**Sc2GeTe4 (I-4m2): finding the thickness of a film with (100) faces that gives the wanted band gap**

At which thickness of a film with (100) faces does the band gap of Sc2GeTe4 (I-4m2) reach 0.481 eV, within 0.007 eV? I answered this with PBEsol calculations in VASP 6.6.1. Runs are possible at 5.8, 8.7, 11.7 and 14.6 Å and at no other settings.

Starting at 5.8 Å, I get 0.666 eV. The next run uses 8.7 Å and gives 0.478 eV. I chose it because the first run, made at the extreme setting, gave a result that was too high, so only settings on one side were left. That is close enough to 0.481 eV, so I ended the search here.